Selecting one of the crystals of space group Fm-3m by its density

This memo covers a search through 12 crystals of space group Fm-3m for a density of 8.966 g/cm³, with a tolerance of 0.100 g/cm³. I run MACE-MPA-0 calculations in MACE on one candidate at a time. For each candidate I already have the mean atomic mass:

| candidate | mean atomic mass (u) |
|---|---|
| Ba2RuSnO6 | 59 |
| CaLaAl2O6 | 33 |
| Li2TaNbO6 | 38 |
| Ba2NaIO6 | 52 |
| Rb2PtBr6 | 94 |
| Cs2LiMoF6 | 48 |
| Ca2AlSbO6 | 32 |
| Li3Sb | 36 |
| Sc7ZrN8 | 32 |
| ScTaPb2S6 | 83 |
| La2MnGa6 | 83 |
| Ag6Mo | 106 |

My choice follows a trend from earlier results for crystals of space group Fm-3m: a higher mean atomic mass mostly means a higher density.

Starting with Rb2PtBr6, I obtain a density of 4.362 g/cm³.

That is too low, so the next candidate should have a higher mean atomic mass. I chose Ag6Mo, whose mean atomic mass is 106 u. It gives 8.983 g/cm³.

This is the crystal I was looking for, so the search ends here.